Identifying, among crystals that contain niobium, a crystal with the required volume per atom

The question is which of 12 crystals that contain niobium has a volume per atom of 12.553 Å³, to within 0.300 Å³. The volume per atom is calculated for one candidate at a time with the unnamed code at the PBEsol level.

For each candidate, the mean atomic mass is available beforehand, as shown below.

| candidate | mean atomic mass (u) |
|---|---|
| NbCo2Mo (Cmmm) | 76.7 |
| HfNbSiC (P4/mmm) | 77.9 |
| LaNbPb2S5O (Pmm2) | 82.3 |
| Sr2TiNbO6 (P4/mmm) | 41.2 |
| HfTa2Nb2C5 (Cm) | 78.6 |
| Hf2Ti4TaNbO16 (Imm2) | 44.9 |
| ScNbPb2O6 (Amm2) | 64.8 |
| TaNbB2 (P-6m2) | 73.9 |
| TaNb (CsCl type) | 136.9 |
| TiNbMo2Si8 (Pm) | 46.4 |
| TaNb3N4 (R-3m) | 64.5 |
| ScNbO4 (P2/c) | 33.6 |

The choice is guided by earlier results for crystals that contain niobium, in which the volume per atom is mostly larger where the mean atomic mass is higher. The calculation for TaNb, the first candidate, yields 17.589 Å³. Being too high, the result points towards a lower mean atomic mass. The choice falls on LaNbPb2S5O (82.3 u), which gives 25.235 Å³. Contrary to the rule of thumb, LaNbPb2S5O has moved away from the target, and so the mean atomic mass cannot be the only factor. We carry on with the remaining candidates. To lower the result, a candidate with a lower mean atomic mass is needed, and ScNbO4 (33.6 u) is calculated next, giving 11.508 Å³. The two most recent results, taken as lying on a straight line, indicate a mean atomic mass of approximately 37.3 u. Sr2TiNbO6, with 41.2 u, is closest to this and yields 12.414 Å³. The target of 12.553 Å³ is matched to within the tolerance, and the search among the crystals stops here.